Target: effective electron mass = 0.162 mₑ ± 0.020 mₑ. Candidates: 8 crystals that contain antimony. Method: GLLB-SC in GPAW 26.7.0, one candidate per run. Before the calculations reported here, each structure was relaxed using r2SCAN+D3(BJ). The minimum direct gap of each candidate is known from earlier calculations and is listed below.

```
candidate  structure  minimum direct gap (eV)
BiSbS2I2      Pmn2_1                    2.900
SbI3            P6_3                    2.988
BiSb3Te6          Pm                    0.650
Bi3SbTe6          Pm                    0.798
Sb2O3          Fd-3m                    5.227
BiSbTe3         C2/m                    0.594
SbTeI         P2_1/c                    1.688
Sb4Se3S3      Pmn2_1                    1.927
```

For crystals that contain antimony, earlier results indicate that the effective electron mass is mostly larger where the minimum direct gap is larger. The search uses this as a guide.

Calculation begins with BiSb3Te6, which gives 0.124 mₑ.

Since the value lies below the target, Bi3SbTe6 is chosen for its larger minimum direct gap of 0.798 eV. It yields 0.127 mₑ.

Too low. Next: SbTeI, with a larger minimum direct gap (1.688 eV). Result: 0.236 mₑ.

The search ends without a result. From the results so far and the rule that guided the search, the wanted crystal should have a minimum direct gap between 0.798 eV and 1.688 eV. No untried candidate lies in this range. The closest result is that of Bi3SbTe6, 0.127 mₑ.